### Finding a crystal with a given maximum zone-centre phonon frequency without LO shift among crystals that contain indium

Target: a maximum zone-centre phonon frequency without LO shift of 320 cm⁻¹, within 20 cm⁻¹, from a pool of 15 crystals that contain indium. Each run covers one candidate, using PET-OMAD-S in UPET. Below, each candidate is listed with its mean nearest-neighbour distance from earlier calculations.

| candidate | structure | mean nearest-neighbour distance (Å) |
|---|---|---|
| Ti6AlInC2 | P4/mmm | 2.2520 |
| ScGaInN3 | P2_1/m | 2.1800 |
| Ga3In4As2P5 | R3m | 2.4716 |
| Al3In3Sb5As | Pm | 2.6533 |
| In4BSb4As | R-3m | 2.8047 |
| In2AsP | R3m | 2.5688 |
| Ga3In2As4P | R3m | 2.4593 |
| YInSb2N4 | Pmm2 | 2.2465 |
| InAlN2 | P3m1 | 1.9802 |
| In3BP4 | R3m | 2.3278 |
| Sc2AlInN4 | P4/mmm | 2.1025 |
| LuScInN3 | Imm2 | 2.2650 |
| InCu3 | Cu3Au type | 2.6819 |
| SrAl2InSb | P3m1 | 2.8212 |
| Sc2AlInN4 | P2/m | 2.1753 |

Earlier results for crystals that contain indium show that those with a larger mean nearest-neighbour distance mostly have a lower maximum zone-centre phonon frequency without LO shift. This guides the choice of candidates. First up is Ga3In2As4P: 348 cm⁻¹. The value lies above the target. Next is In2AsP, whose mean nearest-neighbour distance of 2.5688 Å is larger, and it gives 304 cm⁻¹. That matches the target of 320 cm⁻¹, and the search among crystals stops here.